Which of 13 crystals that contain mercury has a band gap of 0.874 eV, within 0.060 eV? Candidates are calculated one by one, using rSCAN in GPAW. Relaxed structures from PBE served as the starting point for these calculations.

For guidance, the mean atomic mass of each candidate, already known, is tabulated below.

```
candidate           structure  mean atomic mass (u)
Mg3ZnHg2Te6              P3m1                   109
ZnHgTeSe                 Pmm2                   118
HgZnTe2                  P3m1                   130
Cs2CaHgF6               Fm-3m                    62
Ca2Hg2SbAs               P4mm                   113
HgPbTeSe                 Pmm2                   154
ZnHg2Te2Se              I-4m2                   133
BeHg2Te2Se              I-4m2                   124
Mg3ZnHg2Se6              P3m1                    84
Mg3ZnHg2S6               P3m1                    61
HgSn2Te2Se              P-3m1                   129
CsHgF3       cubic perovskite                    78
ZnHgS2                   P3m1                    83
```

The selection draws on earlier results for crystals that contain mercury, in which a higher mean atomic mass has mostly been accompanied by a smaller band gap.

1. Starting with BeHg2Te2Se, the band gap comes out at 0.294 eV.
2. Next comes Mg3ZnHg2Te6, chosen for its lower mean atomic mass of 109 u because the last result was too low, and it yields 0.882 eV.

This is the crystal sought, and the search ends after two runs.